### Screening crystals of space group Pm by minimum direct gap

Of 9 crystals of space group Pm, we looked for one with a minimum direct gap of 1.075 eV to within 0.030 eV, calculating the minimum direct gap with PBE+D3 in CP2K for one candidate at a time. Structural relaxation had been done separately, with PBE+D3(BJ).

The known mean atomic mass of all candidates is given below.

| candidate | mean atomic mass (u) |
|---|---|
| Bi4Te3Se3 | 146 |
| Bi2Sb2Te2Se3S | 119 |
| Ag2PH2Cl | 47 |
| Sn4Se7S | 88 |
| Sn2SeS3 | 69 |
| Sb4S4I3Br | 90 |
| Bi3SbTe3S3 | 123 |
| Bi2Sb2Te5S | 133 |
| GaIn3Se4 | 91 |

For crystals of space group Pm, a higher mean atomic mass had mostly come with a smaller minimum direct gap in earlier results, so the search followed that trend.

The search began with Bi2Sb2Te5S, at 0.371 eV. Since the result was too low, we chose Sn2SeS3, with a lower mean atomic mass of 69 u. It gave 1.075 eV. It met the target of 1.075 eV, so no further crystals were examined.